Question: what biaxial strain in its plane gives MoTeSe (single layer) a maximum zone-centre phonon frequency without LO shift of 291.76 cm⁻¹, within 0.90 cm⁻¹? Runs at several settings with MACE-MPA-0 in MACE 0.3.16 answer it. The calculations are limited to -2.4, -1.2, 0, +1.2 and +2.4 %, and no other settings are possible.

At -2.4 % the result is 309.91 cm⁻¹. Next run: 0 %, which gives 303.77 cm⁻¹. It was chosen because the first run used a setting at one end of the range and gave too high a value, so all remaining candidates lie on one side. The direction was right but the step too small. A run at +1.2 % gives 298.66 cm⁻¹. The linear estimate from the last two runs is about +2.8 %. The nearest setting that can be used is +2.4 %. It gives 292.36 cm⁻¹. This is within the tolerance, so the search stops here.